Volume per atom of ZnSiN2 (R-3m) as a function of biaxial strain in the (11-20) plane

The biaxial strain in the (11-20) plane at which the volume per atom of ZnSiN2 (R-3m) equals 8.30 Å³, to within 0.03 Å³, is found by calculations in GPAW with PBEsol. The set of settings for which results can be obtained is limited to -2, -1, 0, +1 and +2 %.

Starting at 0 % gives 8.56 Å³. The current result is too high. It is known that stretching a crystal usually gives it more volume. The search therefore moves to -1 %, which yields 8.43 Å³. Fitting a straight line to the last two runs gives roughly -2.0 %. The closest setting is -2 %, where the value is 8.30 Å³. The result lies within the tolerance, and the search stops here, after three runs.

The runs described above are listed below in the order in which they were made.

```
strain (%)  volume per atom (Å³)
0                           8.56
-1                          8.43
-2                          8.30
```